Using PET-OMat-S in UPET 0.3.1, we search for the pressure at which the lattice parameter c of Sn2Pb3Te3Se2 (I4mm) comes to 31.860 Å, allowing a deviation of 0.100 Å. The calculations cover only the settings 0, 2, 4 and 6 GPa.

The first run, at 0 GPa, gives 32.088 Å. The value so far is too high. Since pressure usually shortens the lattice parameters, the next run moves to 4 GPa, which gives 31.039 Å.

Since the target falls between the values at 0 GPa and 4 GPa, the next run goes to 2 GPa, which lies between them. We obtain 31.438 Å. The target 31.860 Å falls between the results for 0 GPa and 2 GPa, which neighbour each other among the settings. Since neither result lies within the tolerance, the search ends with 0 GPa as the closest setting, at 32.088 Å. A straight line between the two results reaches the target near 0.7 GPa.